The question to be answered is at which biaxial strain in the (001) plane the volume per atom of Hf2NiPtSi4 (Pm) reaches 14.742 Å³, within 0.020 Å³. It is answered by calculations with PBEsol in GPAW 26.7.0. Only a limited set of settings is available for the calculations, namely -1.5, -0.75, 0, +0.75 and +1.5 %.

A first run is made at 0 %, and a value of 14.650 Å³ is obtained. The next setting is fixed by the observation that stretching a crystal usually gives it more volume. As the present value is too low, the run is made at +0.75 %. It gives 14.744 Å³. The required value, 14.742 Å³, is reproduced within the tolerance, and the search is concluded.